At which biaxial strain in the (100) plane does the density of BaLi4MgSi2 (Pmm2) reach 2.658 g/cm³, within 0.007 g/cm³? To answer this, calculations with LDA in SIESTA are run at several settings. In answering it, we can draw only on calculations at -3.6, -2.4, -1.2 and 0 %, the settings at which runs are possible.

The search opens with a run at 0 %, and the result is 2.564 g/cm³.

The result up to this point is too low. It is known that stretching a crystal usually lowers its density, so the setting has to be shifted accordingly, and with -1.2 % the calculation gives 2.612 g/cm³.

The linear estimate based on the two most recent runs is about -2.3 %. Since -2.4 % is the nearest setting available, we calculate there and find 2.661 g/cm³.

Since this is within the tolerance, no further runs are needed, and the search ends after three runs.

To close this part, the table below summarizes every run in the sequence in which it was carried out.

| strain (%) | density (g/cm³) |
|---|---|
| 0 | 2.564 |
| -1.2 | 2.612 |
| -2.4 | 2.661 |